Finding the share of Si replaced by Ge that gives Si (diamond) the wanted Debye temperature

The aim here is to find the share of Si replaced by Ge at which Si (diamond) has a Debye temperature of 588.1 K, within 20.0 K. The calculations use PBE in VASP. The available runs cover 0, 25, 50, 75 and 100 %, and nothing in between or beyond.

The first run, at 100 %, gives 328.8 K.

At the end of the range, the first run gave a value that is too low. That leaves settings on one side only. Next is 50 %, which gives 452.7 K.

Since the last step helped but not enough, we push on to 25 %, which gives 522.4 K.

Drawing a straight line through the last two results puts the target near 1 %. The nearest setting we can use is 0 %, with a result of 631.3 K.

The search ends without a match. The target of 588.1 K falls between the results for 0 % and 25 %, two neighbouring settings, and neither comes close enough. The nearest is 0 % at 631.3 K, and a linear estimate puts the target at about 10 %.